The goal is a formation energy of -2.590 eV/atom, within 0.100 eV/atom. We test 10 crystals of space group P4/mmm one by one, using WC in SIESTA. For each candidate, the mean nearest-neighbour distance is known from earlier calculations. The values are as follows.

```
candidate  mean nearest-neighbour distance (Å)
Sr2TiNbO6                               2.1256
NiCu2Ru                                 2.5048
HfTiPb2O6                               2.1436
Sr2NbBiO6                               2.2318
ZrTiPb2O6                               2.1449
CoPd                                    2.6170
ZrHfCd2O6                               2.2025
SrCa2PbO                                2.6507
Sr2TiTaO6                               2.1281
Sr2TiVO6                                2.0795
```

The choice follows a trend from earlier results for crystals of space group P4/mmm: where the mean nearest-neighbour distance is larger, the formation energy is mostly higher.

The first candidate is SrCa2PbO. Its formation energy comes out at -1.691 eV/atom.

Since the value is too high, we try NiCu2Ru. Its mean nearest-neighbour distance of 2.5048 Å is smaller. The result is 0.319 eV/atom.

Against expectation, NiCu2Ru moved the result away from the target. Mean nearest-neighbour distance is only part of the picture. The search continues. Since the value is too high, we try Sr2TiVO6. Its mean nearest-neighbour distance of 2.0795 Å is smaller. The result is -3.221 eV/atom.

Linear estimate: a mean nearest-neighbour distance of about 2.1553 Å. Nearest remaining candidate: ZrTiPb2O6, at 2.1449 Å. Result: -2.526 eV/atom.

This crystal matches the target of -2.590 eV/atom. No further candidates are needed.